The question was at which biaxial strain in the (0001) plane Al2AsP (R3m) would have a mean nearest-neighbour distance of 2.4015 Å, to within 0.0010 Å. Calculations with GFN1-xTB in tblite 0.8.0 were used to answer it. The only settings at which runs could be carried out were -1, 0, +1 and +2 %.

The first setting tried was 0 %, and the result was 2.3856 Å.

At this point the value was too low. From physics, stretching a crystal usually moves its atoms apart. Following this, +2 % was run next and gave 2.4010 Å.

This met the target of 2.4015 Å within the tolerance, so the search was complete.